Control of the biaxial strain in the (100) plane to set the volume per atom of Pt2Si (I4/mmm)

Objective: the biaxial strain in the (100) plane at which Pt2Si (I4/mmm) has a volume per atom of 15.73 Å³, to within 0.02 Å³. Method: PBEsol as implemented in GPAW. Calculations are available only at the following settings: 0, +1.2, +2.4 and +3.6 %.

Starting at 0 %, the calculation returns 15.37 Å³. It is known that stretching a crystal usually gives it more volume. As the value so far is too low, the search moves to +2.4 %, which gives 15.63 Å³. Taking the last two results as linear gives about +3.3 % for the target. The nearest available setting is +3.6 %, with 15.74 Å³. As this is within tolerance of the target value, no further runs are needed.